# Finding the pressure that gives ZnCd3Pb2Se6 (P4/mmm) the wanted density

At which pressure does the density of ZnCd3Pb2Se6 (P4/mmm) reach 7.622 g/cm³, within 0.010 g/cm³? We answer this with calculations using PBEsol in the unnamed code. We can only run the calculations at the following settings: 0, 0.5, 1, 1.5 and 2 GPa. Values in between are not available.

For a start, we try 0 GPa, which gives 7.499 g/cm³. The value so far is too low. Since pressure raises the density, the next run uses 0.5 GPa, and it gives 7.559 g/cm³. A straight line through the last two runs reaches the target at about 1.02 GPa. The nearest setting available is 1 GPa, and it gives 7.618 g/cm³. This result is within the tolerance, and we are done after three runs.